Search over biaxial strain in the (0001) plane for a wanted band gap of SiC (R3m)

At which biaxial strain in the (0001) plane would the band gap of SiC (R3m) come to 1.48 eV, within 0.02 eV? This was determined by PBEsol calculations in VASP. Runs were possible only at the following settings: 0, +1.5, +3 and +4.5 %.

The search began at 0 %, which gave 1.73 eV. A value that was too high came from the first run, which had used the setting at the end of the range. The search therefore continued with +3 % on the only side left, and this run gave 1.54 eV. A straight line through the last two runs reached the target at about +3.9 %. The nearest setting available was +4.5 %, which gave 1.43 eV. No setting satisfied the tolerance. The results for the neighbouring settings +3 % and +4.5 % enclosed the target of 1.48 eV, and the closer one was for +4.5 %, at 1.43 eV. A straight line through both results crossed the target at about +3.8 %.

For reference, the runs described above are listed below in the order in which they were made.

<table>
<tr><th>strain (%)</th><th>band gap (eV)</th></tr>
<tr><td>0</td><td>1.73</td></tr>
<tr><td>3</td><td>1.54</td></tr>
<tr><td>4.5</td><td>1.43</td></tr>
</table>